This search uses PBEsol in CP2K to calculate the electron affinity of 10 films with (100) faces, one at a time, until one comes to 3.204 eV within 0.090 eV. Structure relaxation was done separately, with PBE, ahead of the calculations reported here. Here is the band gap for each candidate, taken from earlier calculations.

| candidate | crystal structure | film | band gap (eV) |
|---|---|---|---|
| Mg2HF3(100) | – | 9 Å, H at the surface | 4.23 |
| Sr2TiSnO6(100) | I4/m | 8.5 Å | 2.31 |
| NaTaO3(100) | Cmcm | 10.8 Å | 3.51 |
| SiO2(100) | I4_1/amd | 5.3 Å | 3.99 |
| HfTiO4(100) | C2/m | 5.1 Å | 2.78 |
| PbSbClO2(100) | Cmcm | 5.7 Å | 1.96 |
| ZrHfO4(100) | P2_1 | 5.1 Å | 3.43 |
| InBiO3(100) | Pnma | 6.1 Å | 1.73 |
| Mg5ZnO6(100) | C2/m | 12.8 Å | 3.01 |
| MgNiF4(100) | Cmmm | 6.6 Å | 1.23 |

Among films with (100) faces, a larger band gap has mostly gone with a smaller electron affinity in earlier results. That is used here to pick candidates.

The search opens with NaTaO3(100), and the result is 3.569 eV. Above target. Next is SiO2(100), chosen for its larger band gap (3.99 eV), and it gives 3.205 eV. That is a match, which ends the search after two runs.